This entry determines, by PBEsol calculations in VASP, the biaxial strain in the (001) plane at which Mg2GeSnN4 (Pc) attains a density of 4.74 g/cm³ within 0.01 g/cm³. For this question I am restricted to runs at -1, 0, +1 and +2 %.

A first calculation at 0 % yields 4.79 g/cm³.

So far the result is too high. It is known that stretching a crystal usually lowers its density. This points me to +1 %, and that run gives 4.74 g/cm³. This is within the tolerance, so I stop here.